Here the goal is a density of 5.78 g/cm³, to within 0.20 g/cm³, among 14 crystals that contain oxygen. I did the calculations one by one with PBE in GPAW. Here are the candidates with their known mean atomic mass:

| candidate | structure | mean atomic mass (u) |
|---|---|---|
| CdCuO2 | P4/mmm | 52.0 |
| ZrNb2O6 | Immm | 41.4 |
| TaCrO4 | Cmmm | 49.5 |
| MnZnO2 | I4_1/amd | 38.1 |
| HfSnO4 | Pnc2 | 60.2 |
| Ca3PbO | Pm-3m | 68.7 |
| ZnIn2GeO6 | P-6m2 | 46.4 |
| Fe2O3 | I4/mmm | 31.9 |
| Ca2NbBiO6 | P4/mmm | 47.8 |
| Ti3CO8 | P3m1 | 23.6 |
| Zn2P2O7 | C2/m | 27.7 |
| GeC2O6 | C222 | 21.4 |
| ZrIn2PbO6 | R32 | 62.4 |
| CaNi4O8 | R-3m | 31.0 |

I chose the next candidate using a trend from earlier results: for crystals that contain oxygen, a higher mean atomic mass mostly means a higher density.

The first run, on ZrIn2PbO6, gives 7.43 g/cm³. Since the value is too high, the next choice is TaCrO4, whose mean atomic mass is lower at 49.5 u. The result is 7.41 g/cm³. This is too high, so a crystal with a lower mean atomic mass is next: MnZnO2, with 38.1 u. It gives 5.88 g/cm³. This is the one, and the search ends here.